Search among films that contain nitrogen for a wanted band gap

One candidate at a time, the band gap is calculated with PBEsol in the unnamed plane-wave code until one of 11 films that contain nitrogen gives 0.958 eV within 0.080 eV.

Earlier calculations give the following mean nearest-neighbour distance for the candidates.

```
candidate         crystal structure    film  mean nearest-neighbour distance (Å)
ScGa2InN4(11-20)               P3m1   5.0 Å                                1.947
Ti2N(100)                  I4_1/amd   4.1 Å                                2.043
GaAlN2(110)                  P4/mmm   8.3 Å                                2.042
HfTi2CN2(010)                  Imm2   6.5 Å                                2.099
Hf2CN4(11-20)                 P-3m1   8.8 Å                                1.698
ZrHf2TiN4(010)                 C2/m   7.9 Å                                2.103
Al5GaN6(10-10)                 P31m   4.7 Å                                1.829
Y4HfN5(110)                    I4/m  16.0 Å                                2.274
Sc4AlN5(100)                   I4/m  10.4 Å                                2.087
HfVN2(11-20)                  P-6m2   7.1 Å                                1.992
GaN(110)                zinc blende  14.6 Å                                1.919
```

For films that contain nitrogen, mean nearest-neighbour distance and band gap have mostly moved in opposite directions in earlier results: a larger mean nearest-neighbour distance, a smaller band gap. Candidates are picked accordingly.

Starting with Sc4AlN5(100), the band gap comes out as 0.497 eV.

A smaller mean nearest-neighbour distance should raise the result. Candidate HfVN2(11-20) (1.992 Å) gives 0.000 eV.

The value for HfVN2(11-20) went the wrong way. The mean nearest-neighbour distance is evidently not the only factor. Since the value is below the target, Al5GaN6(10-10) follows, with its smaller mean nearest-neighbour distance of 1.829 Å. It gives 1.957 eV.

A linear estimate through the last two points gives a mean nearest-neighbour distance of about 1.912 Å. Candidate GaN(110) (1.919 Å) is nearest and gives 1.555 eV.

Since the value is above the target, ScGa2InN4(11-20) follows, with its larger mean nearest-neighbour distance of 1.947 Å. It gives 0.998 eV.

The target was 0.958 eV, and this crystal meets it. Search stopped after five runs.